The question is which of 10 crystals of space group R3 has a band gap of 2.9 eV, within 0.2 eV. The band gap is calculated for one candidate at a time with LDA in CP2K. The crystal structures were relaxed beforehand with PBE.

Each candidate comes with a known mean atomic mass, listed here.

```
candidate  mean atomic mass (u)
AlNi2SbO6                 36.21
ScAlBi2O6                 58.59
ScAl3O6                   22.19
Mn2BiSbO6                 53.66
ScGa3O6                   35.01
Ti2MnCdO6                 35.91
Y2ScAlO6                  34.57
ScIn3O6                   48.54
ScMn2SbO6                 37.26
Al4Co3Ni                  42.93
```

Among crystals of space group R3, earlier results indicate that a higher mean atomic mass usually goes with a smaller band gap. That trend is used to guide the search.

First up is Y2ScAlO6, with a result of 4.4 eV. Being too high, this calls for a candidate with a mean atomic mass that is higher. Al4Co3Ni, at 42.93 u, gives 0.0 eV. The last two results, joined by a straight line, suggest a mean atomic mass of about 37.42 u. That makes ScMn2SbO6 the next choice, with 37.26 u, and it returns 0.7 eV. That is too low, so the next candidate should have a mean atomic mass that is lower: ScGa3O6, with 35.01 u. It gives 2.9 eV. That matches the target of 2.9 eV, and the search ends after four runs.